For TaN (WC type), the thickness of a film with (11-20) faces required to bring the density of states near the Fermi level to 0.538 states/eV per atom, within 0.008 states/eV per atom, was established by a series of PBE calculations with VASP 6.6.1. Runs can be performed only at the settings 4.4, 5.9, 7.4 and 8.9 Å, and no intermediate values are accessible.

A first run at 4.4 Å gave 1.103 states/eV per atom. The first run sat at the edge of the available settings and exceeded the target. The search therefore moved inward to 5.9 Å, where the result was 0.576 states/eV per atom. A further step in the same direction was taken to 7.4 Å, because the previous one had fallen short. This gave 0.542 states/eV per atom. The target of 0.538 states/eV per atom is thus met within the tolerance, and the search was concluded after three runs.